# A search over the biaxial strain in the (11-20) plane for a chosen mean nearest-neighbour distance of Cd3TeSeS (P3m1)

The question here is which biaxial strain in the (11-20) plane brings the mean nearest-neighbour distance of Cd3TeSeS (P3m1) to 2.6069 Å within 0.0010 Å, and we address it with PET-OMAD-S in UPET. Because the runs could be performed only at -3, -2, -1 and 0 %, the search for the wanted value is restricted to these settings.

We begin at -1 %, which yields 2.5961 Å. The value so far was too low. Because stretching a crystal usually moves its atoms apart, the next run used 0 %, which gave 2.6063 Å. The value is therefore acceptable, and the search concludes after two runs in total.